We look for the biaxial strain in the (001) plane at which ZrPt3Si4 (Pm) has a strain normal to the plane of 4.2 %, within 0.4 %, using PBEsol in VASP 6.6.1. Only the settings -3, -1.5, +1.5 and +3 % are available for runs.

The search begins with a run at +3 %, which gives -4.1 %. Our value is too low. It is known that a crystal that is stretched in a plane usually gets thinner across it. Following that, we try -1.5 % and obtain 2.0 %.

A straight line through the two latest results hits the target at about -3.1 %. The closest setting is -3 %, with a result of 4.0 %. That meets the target: at -3 %, the result is 4.0 %, after three runs in all.